Target formation energy in crystals that contain lead

Target: a formation energy of −0.5540 eV/atom, within 0.1000 eV/atom. Candidates: 11 crystals that contain lead. Method: LDA in SIESTA, one candidate at a time.

Below is the mean nearest-neighbour distance for each candidate. These values come from earlier calculations.

| candidate | structure | mean nearest-neighbour distance (Å) |
|---|---|---|
| Li2PbAsP | P4mm | 2.58 |
| Ba2TiPbO6 | Fm-3m | 2.15 |
| HfTi2Pb3O9 | Cmmm | 2.09 |
| RbNaPb2F6 | P4/mmm | 2.46 |
| ZnPbSbAs | I2_12_12_1 | 2.55 |
| SrRu2PbO6 | Amm2 | 2.08 |
| PbBiSbSe4 | R3m | 2.87 |
| SnPbO2 | P4mm | 2.24 |
| Zn2SnPb2S5 | R3m | 2.69 |
| LiGePb | P6_3/mmc | 2.93 |
| Pb2Bi2Se5 | P-3m1 | 2.96 |

Earlier results for crystals that contain lead show that those with a larger mean nearest-neighbour distance mostly have a higher formation energy. This guides the choice. Candidate 1 is HfTi2Pb3O9, with a result of −2.7880 eV/atom. Too low. We pick a candidate with a larger mean nearest-neighbour distance, Zn2SnPb2S5 (2.69 Å). The result is −0.5946 eV/atom. The search is complete. This is the crystal it was looking for.